Finding the biaxial strain in the (001) plane that gives TiSi2 (Fddd) a chosen Drude plasma energy

The goal here is to find the biaxial strain in the (001) plane at which TiSi2 (Fddd) has a Drude plasma energy of 5.228 eV, within 0.010 eV. We answer this with PBEsol, using the unnamed code. Calculations are available at -2, -1, 0, +1 and +2 % and at no other settings.

As a starting point, we take −1 %. The result is 5.190 eV. That is too low. To find out which way to move, a second run at 0 % is needed. It gives 5.140 eV. From the last two runs, a linear estimate gives about −1.8 %. The run at −2 %, the nearest setting available, yields 5.224 eV. With this result close enough to 5.228 eV, the search ends after three runs.